## The mean nearest-neighbour distance of HfNbC2 (P4/mmm) as a function of biaxial strain in the (100) plane: locating a target value

We look for the biaxial strain in the (100) plane that brings the mean nearest-neighbour distance of HfNbC2 (P4/mmm) to 2.255 Å, allowing a tolerance of 0.003 Å. The calculations use r2SCAN in VASP. Calculations are available only at -1.6, -0.8, 0, +0.8 and +1.6 %, so the answer has to be one of these settings.

The search opens with a run at 0 %, which gives 2.272 Å. With the value too high, the relevant fact is that stretching a crystal usually moves its atoms apart. Accordingly the next run uses −0.8 %, giving 2.254 Å. That is close enough to 2.255 Å, and the search stops after two runs.